Calculations with PW91 in SIESTA were run on one candidate at a time to find which of 10 crystals that contain titanium had a bulk modulus of 183.03 GPa, within 8.00 GPa.

Values of volume per atom for each candidate, taken from earlier calculations, were as follows.

```
candidate                  volume per atom (Å³)
BaTiO3 (cubic perovskite)                 12.98
TiZn (R-3m)                               15.82
Li4Zr3Ti (I4mm)                           20.82
Ti3Au (Cu3Au type)                        16.90
BaCaTi2O6 (P4mm)                          12.62
TiIrO4 (Cmmm)                             10.84
TiN (rock salt)                            9.65
Li2ZrTi (Imma)                            20.04
TiNi (CsCl type)                          13.60
SrTiO3 (cubic perovskite)                 12.16
```

The choice was guided by earlier results for crystals that contain titanium: in most of them, a larger volume per atom came with a lower bulk modulus. The first calculation, for BaTiO3, gave 166.15 GPa. To bring the value up toward the target, SrTiO3 was taken next for its smaller volume per atom of 12.16 Å³. The result was 172.76 GPa. A straight line through the last two results put the target at a volume per atom of about 10.89 Å³. Of the remaining candidates, TiIrO4 came nearest, with 10.84 Å³, and it gave 244.80 GPa. The search ended without a match. Based on the results so far and the rule that guided the search, the wanted crystal was expected to have a volume per atom between 10.84 Å³ and 12.16 Å³, but none of the untried candidates fell in that range. The closest result was that of SrTiO3, at 172.76 GPa.